### Tuning the ionisation energy of HfS2 (CdI2 type) by number of layers

Question: at which number of layers does the ionisation energy of HfS2 (CdI2 type) reach 6.299 eV, within 0.004 eV? Calculations with PBE+D3(BJ) in VASP are used to answer it. Only the following settings can be checked: 1, 2, 3 and 5 layers.

First, at 5 layers: 6.242 eV. Too low at the extreme setting means every candidate left lies on one side of it. The next run uses 2 layers and returns 6.310 eV. The target lies between the results at 2 layers and 5 layers, so 3 layers, between the two, is next. It gives 6.301 eV. Since this is within tolerance, the search ends after three runs.